Among 8 crystals of space group P-43m, the task is to find one with a mean nearest-neighbour distance of 1.6715 Å, within 0.0400 Å. Candidates were run with PET-OMAD-S+D3(BJ) in UPET, one by one.

The mean atomic mass of every candidate is already known and is listed below.

```
candidate  mean atomic mass (u)
GeC7                       19.6
ZnCd3S4                    66.4
Al3GaP4                    34.3
SnC7                       25.3
Cu4Br3Cl                   66.2
In4Sb3As                  112.4
Cd4Te3S                   108.1
SiC7                       14.0
```

Among crystals of space group P-43m, a higher mean atomic mass has mostly gone with a larger mean nearest-neighbour distance in earlier results, and the search uses this.

1. The search begins with Cu4Br3Cl, which gives 2.3101 Å.
2. That is too high, so a crystal with a lower mean atomic mass comes next: SiC7, with a mean atomic mass of 14.0 u. It gives 1.6187 Å.
3. A linear estimate from the last two results points to a mean atomic mass near 18.0 u. The closest remaining candidate is GeC7, at 19.6 u, which yields 1.6371 Å.

That matches the target of 1.6715 Å, and the search ends with this crystal.